Which biaxial strain in the (001) plane brings the volume per atom of LuInAu2 (Heusler) to 20.445 Å³, give or take 0.030 Å³? The calculations below, done with r2SCAN in VASP 6.6.1, settle it. Settings other than -3, -1.5, 0, +1.5 and +3 % could not be run, so only those values are covered.

Starting at 0 %, the result is 20.267 Å³. Here the physics helps: stretching a crystal usually gives it more volume. With the current value too low, the search moves to +1.5 %, giving 20.384 Å³.

Continuing in the same direction to +3 % gives 20.550 Å³. Since +1.5 % and +3 % are adjacent settings and their results straddle 20.445 Å³ without either landing within tolerance, there is nothing more to try. The nearest is +1.5 %, giving 20.384 Å³. Drawing a straight line between the two gives about +2.1 %.